At which biaxial strain in the (001) plane does the strain normal to the plane of Li3Ag3Sn2 (Pmm2) reach −0.668 %, within 0.100 %? Calculations with PET-OMAD-S in UPET answer this. Calculations are available only at the following settings: -2, -1, +1 and +2 %.

The search begins at −1 %, with a result of 0.585 %.
The value so far is too high. Since a crystal that is stretched in a plane usually gets thinner across it, the next run moves to +1 %, which gives −0.671 %.
Here the result meets the tolerance, and the search ends.